At which biaxial strain in the (001) plane does the minimum direct gap of KI (CsCl type) come to 3.374 eV, within 0.020 eV? Runs with PBE in VASP were made to find out. Only the settings 0, +1, +2 and +3 % were available for the runs.

A first run at 0 % gave 3.580 eV.

After the first run at an extreme setting gave a value that was too high, the search was limited to settings on one side. The result for +1 % was 3.476 eV.

A linear estimate from the last two runs put the target at about +2.0 %. The run was made at +2 %, the nearest available, and gave 3.374 eV.

The value lay within the tolerance, which ended the search.